Mean nearest-neighbour distance of LaS (rock salt) as a function of share of S replaced by Se

The task is to determine the share of S replaced by Se at which the mean nearest-neighbour distance of LaS (rock salt) reaches 2.9976 Å, within 0.0060 Å. This is addressed by calculations with PET-OMat-S in UPET. Only the following settings can be evaluated: 0, 25, 50, 75 and 100 %.

The first run, at 25 %, gives 2.9686 Å. With the value too low and only one run available, the correct direction is unknown. A run at 0 % gives 2.9393 Å. A straight line through the last two runs reaches the target at about 50 %. The nearest available setting is 50 %, which gives 2.9966 Å. This is within the tolerance of the target, and the search ends.